I search for the share of As replaced by P that gives InAs (zinc blende) a Debye temperature of 201 K, within 5 K. The runs use GFN1-xTB in tblite 0.8.0. Keep in mind that the setup allows 0, 25, 50, 75 and 100 % and nothing else.

Starting at 0 %, I get a value of 153 K. A value below the target came from the very first run, which used an extreme setting. Only the settings on the opposite side are left, and 50 % is tried next, giving 201 K. That result is close enough to 201 K, and the search ends after two runs.